We had 9 crystals of space group R32 and wanted one with a density of 9.11 g/cm³, give or take 0.20 g/cm³. Each candidate took its own SevenNet-l3i5 calculation in SevenNet, one after the other. What we knew going in was the mean atomic mass of each candidate, shown below.

```
candidate   mean atomic mass (u)
CrAlWN3                       51
Al3S2                         29
LiTa2AgO6                     57
ZnSiO3                        28
ScAlO3                        24
SrAl2SnO6                     36
LaIn3B4O12                    36
Au5As                        177
Ni6BiSb5                      97
```

We relied on a trend from earlier results for crystals of space group R32: a higher mean atomic mass mostly came with a higher density.

The first candidate was ZnSiO3, and its density came out as 5.10 g/cm³.

To bring the value up, the next pick had a higher mean atomic mass. It was LiTa2AgO6, whose mean atomic mass was 57 u, and the result was 8.07 g/cm³.

Since the result was below the target, we moved to a higher mean atomic mass and took Ni6BiSb5 (97 u), which gave 9.05 g/cm³.

That matched 9.11 g/cm³, which made this the crystal we had been after.